At which pressure does the lattice parameter c of RuO2 (rutile) reach 3.1178 Å, within 0.0005 Å? Calculations with PBE in VASP answer this. The runs are limited to 0, 1.5, 3 and 4.5 GPa.

The search begins with a run at 4.5 GPa, which gives 3.1114 Å. So far the result is too low. Since pressure usually shortens the lattice parameters, the next run uses 3 GPa. The result is 3.1146 Å. A straight line through the last two runs reaches the target at about 1.5 GPa. The nearest available setting is 1.5 GPa. It gives 3.1179 Å. This is within the tolerance of the target, 3.1178 Å. The search ends here, after three runs.